Using PET-OMAD-S in UPET 0.3.1, I calculated the volume per atom for one candidate at a time, to find which of 10 crystals of space group C2/m that contain selenium reaches 29.27 Å³ within 0.50 Å³. The known values of mean atomic mass for the candidates are these:

| candidate | mean atomic mass (u) |
|---|---|
| Sb4Te5Se | 120.4 |
| La4SeSO4 | 73.1 |
| SnPb3Te2Se2 | 144.2 |
| Pb6TeSe2S3 | 135.4 |
| TiSn3Se4S4 | 70.7 |
| Zr4TeSeN4 | 62.7 |
| Ti5Te2Se2 | 72.5 |
| Sb4Te3Se3 | 110.7 |
| Sn4Te3Se | 117.1 |
| Pb2TeSe | 155.2 |

In earlier results for crystals of space group C2/m that contain selenium, the mean atomic masses and volumes per atom mostly rise together, a higher mean atomic mass going with a larger volume per atom. I used this when choosing among the candidates.

For Sb4Te5Se, the first candidate, the result was 30.51 Å³.

This value is too high. A lower mean atomic mass was called for, so I chose Sb4Te3Se3, at 110.7 u, which gave 29.26 Å³.

This is the crystal sought. The search took two runs in total.